**Screening films with (0001) faces for a set net spin moment per atom**

We search 8 films with (0001) faces for a net spin moment per atom of 1.7 μB, allowing 0.1 μB either way. One candidate at a time, the net spin moment per atom is calculated with PBEsol in SIESTA 5.4.2. The crystal structures had been relaxed beforehand with PBE.

For each candidate, the density of states near the Fermi level is already known from earlier calculations. The values are collected in the following table.

```
candidate       crystal structure                    film  DOS within 0.2 eV of the Fermi level (states/eV per atom)
Fe2Ni2W(0001)                   –   8 Å, W at the surface                                                        1.2
Fe3Re(0001)              P6_3/mmc                   8.1 Å                                                        1.2
Fe2Ni2Ru(0001)                  –  8 Å, Ru at the surface                                                        1.1
Co(0001)                      hcp                  14.1 Å                                                        0.9
Fe2O3(0001)                  R-3c                   8.9 Å                                                        0.8
FeCo2(0001)             CdI2 type                  18.5 Å                                                        1.2
VSi2(0001)                 P6_422                  10.6 Å                                                        0.6
Fe3Ni2(0001)                    –  8 Å, Fe at the surface                                                        1.4
```

Among films with (0001) faces, a higher density of states near the Fermi level usually goes with a larger net spin moment per atom, according to earlier results. This helps us decide which candidate to try next.

Starting with FeCo2(0001), we find a net spin moment per atom of 2.0 μB.

Too high. The next candidate should have a lower density of states near the Fermi level, so we pick Fe2Ni2Ru(0001), with 1.1 states/eV per atom, and get 1.8 μB.

So this crystal is the one we were searching for, and we can stop here.